Finding the biaxial strain in the (0001) plane that gives WMoN2 (P-3m1) the wanted mean nearest-neighbour distance

Using PBE in VASP, we look for the biaxial strain in the (0001) plane at which the mean nearest-neighbour distance of WMoN2 (P-3m1) equals 2.179 Å to within 0.001 Å. Keep in mind that calculations are available only at -1.5, -1, -0.5 and 0 %, so the answer has to be one of these settings.

A first run at 0 % gives 2.185 Å. So far the result is too high. Recall that stretching a crystal usually moves its atoms apart. Following that, we try -1 % next and obtain 2.179 Å. This is within the tolerance, so the search stops here.